## Which of the crystals that contain sulfur meets the mean nearest-neighbour distance requirement

Which of 9 crystals that contain sulfur has a mean nearest-neighbour distance of 2.259 Å, within 0.010 Å? To answer this, the mean nearest-neighbour distance is calculated with PBEsol in VASP 6.6.1 for one candidate after another. Below is a table of the candidates and their known mean atomic mass.

| candidate | mean atomic mass (u) |
|---|---|
| CrNi2S4 (spinel) | 42.5 |
| TiTaS4 (Cmmm) | 59.5 |
| PtWTe2S2 (Cm) | 116.4 |
| GaCd2AgSe2S2 (Fmm2) | 78.1 |
| GaCuS2 (Amm2) | 49.3 |
| ScPb2BiS6 (Fm-3m) | 86.1 |
| MoS2O9 (Cmmm) | 25.3 |
| MgZn2BeS4 (R3m) | 36.5 |
| Sc2CS (P3m1) | 33.5 |

Since earlier results for crystals that contain sulfur mostly pair a higher mean atomic mass with a larger mean nearest-neighbour distance, the mean atomic mass of each candidate serves as a guide to its mean nearest-neighbour distance.

A first calculation for PtWTe2S2 gives a mean nearest-neighbour distance of 2.455 Å.

The result is above the target. We therefore move to a crystal with a lower mean atomic mass, namely GaCd2AgSe2S2 (78.1 u), which gives 2.413 Å.

Since the value is too high, the next choice is GaCuS2, with a lower mean atomic mass of 49.3 u. The result is 2.262 Å.

This crystal meets the requirement, and the search ends here.